Target lattice parameter a of WMoS4 (single layer) and the share of S replaced by Se that yields it

We search for the share of S replaced by Se at which the lattice parameter a of WMoS4 (single layer) reaches 3.200 Å within 0.006 Å, using PBEsol calculations in Quantum ESPRESSO. The available settings are limited to 0, 25, 50, 75 and 100 %.

We start at 25 % and obtain 3.174 Å.

The value falls short of the target. To find the direction, we run a second calculation at 0 %, which gives 3.142 Å.

A straight line through the last two runs reaches the target at about 45 %. The nearest available setting is 50 %, which gives 3.204 Å.

This value is within the tolerance, which ends the search.